**Searching among crystals that contain tantalum for a chosen formation energy**

This section searches 13 crystals that contain tantalum for one with a formation energy of -1.116 eV/atom, to within 0.100 eV/atom. Candidates are calculated one at a time with r2SCAN in VASP.

The mean nearest-neighbour distance of each candidate, known from earlier calculations, is listed in the table below.

| candidate | mean nearest-neighbour distance (Å) |
|---|---|
| ZrTa3Nb2N3 (Cm) | 2.155 |
| Ta3As5 (Pmmm) | 2.723 |
| KNaTa2O6 (R3) | 2.045 |
| TaNb2VO10 (Cm) | 1.855 |
| TaIr2Mo5 (P-4m2) | 2.566 |
| TaNbW2S2O6 (Cm) | 2.054 |
| Ba2TaAlO6 (P4/mmm) | 2.134 |
| TaWMoC2 (R3m) | 2.143 |
| Sr4TaNbAl2O12 (I4/mmm) | 2.083 |
| TaNO (P2_1/c) | 2.026 |
| TaNb2Al7Cu2 (Cm) | 2.650 |
| LuYTa2O8 (P2) | 1.975 |
| LiTaO3 (R3c) | 1.942 |

Earlier results for crystals that contain tantalum indicate that a larger mean nearest-neighbour distance mostly goes together with a higher formation energy. The choice of candidates was based on this.

For TaNO, the first candidate, the formation energy is -2.203 eV/atom.

The value falls short of the target, and the search therefore moves to a larger mean nearest-neighbour distance. For ZrTa3Nb2N3, with a mean nearest-neighbour distance of 2.155 Å, the result is -1.130 eV/atom.

The result agrees with the target of -1.116 eV/atom within the tolerance, and the search among the crystals ends here.